The question is which of 15 crystals that contain indium has a formation energy of -0.189 eV/atom, within 0.020 eV/atom. The formation energy is calculated with r2SCAN in VASP, one candidate at a time. For each candidate the mean nearest-neighbour distance is already known from earlier calculations, and these values are collected in the following table.

```
candidate            mean nearest-neighbour distance (Å)
AgInTe2 (P-42_1m)                                   2.88
Al3InSbAsP2 (Pm)                                    2.44
InNO4 (P3_121)                                      1.51
Al8In2Sb2As3P5 (Cm)                                 2.44
Sc2InN3 (Immm)                                      2.24
AlGaIn6S8 (Amm2)                                    2.48
In6Au2Sn (P-3m1)                                    2.87
In4As3P (Pmm2)                                      2.60
MnInCo2 (Heusler)                                   2.60
InAuSn (Amm2)                                       2.85
InCuSeS (P-4)                                       2.39
ScIn3N4 (P-43m)                                     2.13
In2SbP (R3m)                                        2.63
In2CdSnAs2P2 (Fmm2)                                 2.57
In4SbAsP2 (R3m)                                     2.61
```

Within crystals that contain indium, previous results suggest that a larger mean nearest-neighbour distance usually comes with a higher formation energy, so the mean nearest-neighbour distance serves as a guide.

1. The crystal In2CdSnAs2P2 comes first, and its formation energy turns out to be -0.279 eV/atom.
2. Since the result lies below the target, the next candidate should have a larger mean nearest-neighbour distance. The crystal In2SbP, with 2.63 Å, gives -0.243 eV/atom.
3. That is too low, so a crystal with a larger mean nearest-neighbour distance is chosen next: InAuSn, whose mean nearest-neighbour distance is 2.85 Å. It gives -0.190 eV/atom.

The value is close enough to the target of -0.189 eV/atom, so the search ends with this crystal.